Question: which biaxial strain in the (001) plane gives ZrHfO4 (P-4m2) a volume per atom of 11.23 Å³, to within 0.03 Å³? Runs with VASP at the PBEsol level settle it. Runs are available only at -1.6, -0.8, 0, +0.8 and +1.6 %.

At +0.8 %, the starting value is 11.08 Å³.

With the value too low and given that stretching a crystal usually gives it more volume, the search continues at +1.6 %: 11.23 Å³. This lies close enough to the target of 11.23 Å³, and the search is complete after two runs.